I ran LDA in CP2K to find the share of S replaced by Se at which Sb2S3 (single layer) reaches a mean nearest-neighbour distance of 2.55 Å. The tolerance was 0.01 Å. The settings available to me are 0, 33.3, 50, 83.3 and 100 %, and nothing in between.

I started at 100 %. That gives 2.68 Å. My first run sat at the very end of the available settings. Its value came out too high. So the search can only move in one direction. I ran 83.3 % next. The result is 2.65 Å.

A linear estimate through the last two runs points to about 28 %. 33.3 % is the nearest setting available, and it gives 2.55 Å. That is close enough to the target of 2.55 Å, and I stopped there.